Which of 13 crystals of four elements has a Debye temperature of 244.05 K, within 10.00 K? The Debye temperature is calculated for one candidate at a time with PBEsol in the unnamed plane-wave code.

From earlier calculations, the candidates have the following mean nearest-neighbour distances.

| candidate | mean nearest-neighbour distance (Å) |
|---|---|
| FeSO4F (C2/c) | 1.6149 |
| AlGa3In2N6 (P3m1) | 1.9585 |
| Al4SbAsP2 (Pmm2) | 2.4328 |
| YSc3Pt4Bi4 (P-43m) | 2.7973 |
| Li2ZnSiS4 (Pmn2_1) | 2.2124 |
| BaSr2Pt3Sb3 (R32) | 2.8915 |
| AlGa2AsP2 (Imm2) | 2.3716 |
| Al2Ga3SbP4 (R3m) | 2.3819 |
| Al2Ga2InAs5 (Imm2) | 2.4750 |
| AlGaPN (P3m1) | 2.0583 |
| Ni2Pd2SiGe (P4mm) | 2.3374 |
| TiIr2WO8 (Immm) | 1.9533 |
| Cr6Cu2CN (Fm-3m) | 2.0295 |

For crystals of four elements, earlier results indicate that the Debye temperature mostly falls as the mean nearest-neighbour distance rises: a larger mean nearest-neighbour distance usually means a lower Debye temperature. This informs the selection. The first calculation, of Al4SbAsP2, yields 400.26 K. Too high, so the search turns to a larger mean nearest-neighbour distance, choosing BaSr2Pt3Sb3 (2.8915 Å), which gives 194.84 K. From the last two results, a linear estimate gives a mean nearest-neighbour distance of about 2.7816 Å. The closest candidate left is YSc3Pt4Bi4 (2.7973 Å), which gives 240.27 K. This crystal meets the criterion, and the search concludes after three runs.